At which strain along [100] under uniaxial stress does the density of Sr4InAuN2 (Amm2) come to 5.875 g/cm³, to within 0.005 g/cm³? Calculations with PBEsol in VASP 6.6.1 are used to find out. Permitted settings for the runs: 0, +1.2, +2.4 and +3.6 %.

Run 1 at 0 % gives 5.935 g/cm³.
The last value is too high. Because stretching a crystal usually lowers its density, the search moves to +2.4 %. The result there is 5.872 g/cm³.
The result is within the tolerance, so no further runs are needed. Total: two runs.
An interpolation between the runs places the exact value of 5.875 g/cm³ near +2.29 %.